The task is to identify which of 8 crystals of the Cu3Au type has a density within 0.40 g/cm³ of 17.26 g/cm³, calculating the density with LDA in VASP 6.6.1 for one candidate at a time. The following table gives the known mean atomic mass of every candidate.

\begin{tabular}{lr}
\hline
candidate & mean atomic mass (u) \\
\hline
PdTc3 & 99.4 \\
PtTc3 & 121.5 \\
In3Se & 105.9 \\
ZrRh3 & 100.0 \\
AgAu3 & 174.7 \\
Ga3Se & 72.0 \\
YSn3 & 111.3 \\
YPt3 & 168.5 \\
\hline
\end{tabular}

Earlier results for crystals of the Cu3Au type show that those with a higher mean atomic mass mostly have a higher density. This guides the choice of candidates.

The first candidate is PdTc3, with a density of 11.96 g/cm³.

Below target, so the search moves to PtTc3, with a higher mean atomic mass (121.5 u), and obtains 14.48 g/cm³.

Too low. Next is YPt3, whose mean atomic mass is higher at 168.5 u. Result: 17.03 g/cm³.

This value matches the target of 17.26 g/cm³ within the tolerance, so the search ends with this crystal.